Finding the biaxial strain in the (001) plane that gives HfH2 (I4/mmm) a wanted Fermi velocity

At which biaxial strain in the (001) plane does the Fermi velocity of HfH2 (I4/mmm) reach 5.4 ×10⁵ m/s, within 0.1 ×10⁵ m/s? This is answered with PBEsol calculations in the unnamed plane-wave code. The available settings are -1.6, -0.8, 0 and +0.8 %. Runs at other values are not possible.

Starting at -0.8 %, the value comes out as 4.7 ×10⁵ m/s.

The value is below the target. With a single point the direction is not yet known, so we try 0 % next and get 5.0 ×10⁵ m/s.

From the last two results, a straight line meets the target at roughly +1.07 %. The run at +0.8 %, the closest available, gives 5.3 ×10⁵ m/s.

With this, the target 5.4 ×10⁵ m/s is met within the tolerance. The search is complete.

The table below lists all runs described above, in the order in which they were made.

| strain (%) | mean Fermi velocity (×10⁵ m/s) |
|---|---|
| -0.8 | 4.7 |
| 0 | 5.0 |
| 0.8 | 5.3 |